Aim: among 9 crystals that contain oxygen, find one with a mean nearest-neighbour distance of 1.91 Å, within 0.01 Å. Candidates are calculated one by one with LDA in GPAW.

Known mean atomic mass of the candidates:

| candidate | structure | mean atomic mass (u) |
|---|---|---|
| BaW2PbO8 | I-4 | 70 |
| NbGaO4 | P2/c | 38 |
| In2Ge2O7 | C2/m | 44 |
| KScNb2O6 | I-42m | 37 |
| PbO2 | Pa-3 | 80 |
| Sr2TiSnO6 | Fm-3m | 44 |
| Si3SnO8 | Cmmm | 28 |
| SiO2 | P4_12_12 | 20 |
| SrTiO3 | I4/mcm | 37 |

Since a higher mean atomic mass has mostly meant a larger mean nearest-neighbour distance for crystals that contain oxygen in earlier results, the next candidate is picked by its mean atomic mass.

Si3SnO8 comes first. Its mean nearest-neighbour distance is 1.80 Å.

To go up, the next choice is NbGaO4, whose mean atomic mass of 38 u is higher. It gives 1.91 Å.

With this result the search has found its crystal, after two runs.